### Volume per atom of ZrSnSe4 (P2/m) as a function of biaxial strain in the (100) plane

For ZrSnSe4 (P2/m), which biaxial strain in the (100) plane gives a volume per atom of 24.98 Å³? Within 0.07 Å³ is close enough. Calculations with LDA in SIESTA 5.4.2 will tell. Calculations can be run at -3, -1.5, 0, +1.5 and +3 %, and at no other setting.

A first calculation at 0 % gives 24.26 Å³.

So far the value is too low. Since stretching a crystal usually gives it more volume, the search moves to +1.5 %. The result is 24.62 Å³.

A linear estimate from the last two points puts the target near +3.0 %. We run at +3 %, the closest setting on offer, and get 24.99 Å³.

That lies within the tolerance. The search is complete after three runs.

For reference, the runs are set out below in the order in which they were done.

| strain (%) | volume per atom (Å³) |
|---|---|
| 0 | 24.26 |
| 1.5 | 24.62 |
| 3 | 24.99 |